Adjusting biaxial strain in the (001) plane to reach a target volume per atom in ZnSe (zinc blende)

Calculations with PET-MAD-S 1.6 in UPET are used to find at which biaxial strain in the (001) plane the volume per atom of ZnSe (zinc blende) equals 21.8 Å³, within 0.1 Å³. Calculations are available only at -4.5, -3, -1.5 and 0 %.

At 0 %, the first calculation gives 22.7 Å³. The value found up to this point is too high. Stretching a crystal usually gives it more volume, so the search moves to -3 %, where the result is 22.1 Å³. A linear estimate from the two latest runs gives about -4.5 %. Running at -4.5 %, the closest available setting, yields 21.8 Å³. This meets the target of 21.8 Å³ within the tolerance, which ends the search.